Out of 16 crystals that contain arsenic, we wanted the one whose mean nearest-neighbour distance is 2.36 Å, give or take 0.02 Å. Each candidate was calculated in turn with r2SCAN, using VASP. The table below gives the mean atomic mass of each candidate, which was known in advance.

```json
[
  {"candidate": "Ga3Sb2As", "structure": "Imm2", "mean atomic mass (u)": 87.9},
  {"candidate": "AlIn5As5P", "structure": "Pmm2", "mean atomic mass (u)": 83.9},
  {"candidate": "AlAsPN", "structure": "Pmm2", "mean atomic mass (u)": 36.7},
  {"candidate": "Al2Ga3InSb4As2", "structure": "C2", "mean atomic mass (u)": 84.6},
  {"candidate": "In5As3P2", "structure": "C2", "mean atomic mass (u)": 86.1},
  {"candidate": "LiRh2As", "structure": "Heusler", "mean atomic mass (u)": 71.9},
  {"candidate": "In2AsP", "structure": "P2_13", "mean atomic mass (u)": 83.9},
  {"candidate": "Al5Ga3As8", "structure": "Cm", "mean atomic mass (u)": 59.0},
  {"candidate": "Ga3InAs3P", "structure": "Pm", "mean atomic mass (u)": 72.5},
  {"candidate": "AlIn4As4P", "structure": "Cm", "mean atomic mass (u)": 81.7},
  {"candidate": "YRhAs", "structure": "I4_1md", "mean atomic mass (u)": 88.9},
  {"candidate": "CdSiAs2", "structure": "I-42d", "mean atomic mass (u)": 72.6},
  {"candidate": "Al3Ga3AsP5", "structure": "P3m1", "mean atomic mass (u)": 43.3},
  {"candidate": "V4AsC2Cl", "structure": "P-6m2", "mean atomic mass (u)": 42.3},
  {"candidate": "MgBe2As2", "structure": "P-3m1", "mean atomic mass (u)": 38.4},
  {"candidate": "Mg4AsBr4Cl", "structure": "P-6", "mean atomic mass (u)": 52.7}
]
```

Among crystals that contain arsenic, a higher mean atomic mass has mostly gone with a larger mean nearest-neighbour distance in earlier results. I used that to guide the choice.

I started with Al2Ga3InSb4As2, which gives 2.72 Å.

The result is above the target. I therefore moved to a crystal with a lower mean atomic mass, namely V4AsC2Cl (42.3 u), which gives 2.18 Å.

A linear estimate from the last two runs gives a mean atomic mass of roughly 56.4 u. The nearest crystal still available is Al5Ga3As8 (59.0 u), with a result of 2.46 Å.

Drawing a straight line through the last two points, the target should lie near a mean atomic mass of 53.0 u. The closest remaining candidate is Mg4AsBr4Cl at 52.7 u, which gives 2.58 Å.

The result for Mg4AsBr4Cl moved away from the target, against the rule of thumb, so the mean atomic mass is not all that counts. The search goes on. Since the value was too high, the next candidate needed a lower mean atomic mass. We took Al3Ga3AsP5 (43.3 u), which gave 2.37 Å.

At 2.37 Å, the result for Al3Ga3AsP5 is within the tolerance, and the search stops after five runs.